## Searching crystals that contain gallium for a target shear modulus

The task is to find which of 13 crystals that contain gallium has a shear modulus of 64 GPa, to within 2 GPa. We work through the candidates one by one. The calculations use PET-OMat-S in UPET 0.3.1.

Earlier calculations give the volume per atom for each candidate. They are listed in the table below.

| candidate | structure | volume per atom (Å³) |
|---|---|---|
| Ga2CoCu | Heusler | 12.795 |
| Al2GaPt2 | P3m1 | 16.460 |
| ScGaB2N4 | P-42m | 9.155 |
| Ga4SbP3 | P-43m | 23.000 |
| ScGaBi2O6 | R3 | 13.305 |
| Ga3SbP2 | I-4m2 | 23.717 |
| AlGa5As2P4 | P3m1 | 22.167 |
| AlGa4As5 | Cm | 23.765 |
| Ga3In2As5 | C2 | 26.012 |
| Al2GaIn2As5 | R3m | 25.944 |
| BaZrGa2O6 | P4/mmm | 11.757 |
| ScAl3Ga2N6 | Cm | 11.635 |
| AlGaTl4Sb6 | Pm | 35.870 |

The choice was guided by earlier results for crystals that contain gallium. In that group, those with a larger volume per atom mostly have a lower shear modulus.

1. Our first candidate is AlGa4As5, with a calculated shear modulus of 39 GPa.
2. The value is too low, so the next crystal needs a smaller volume per atom. We try Al2GaPt2 (16.460 Å³) and get 63 GPa.

It meets the target within the tolerance. The search needed two runs to find this crystal.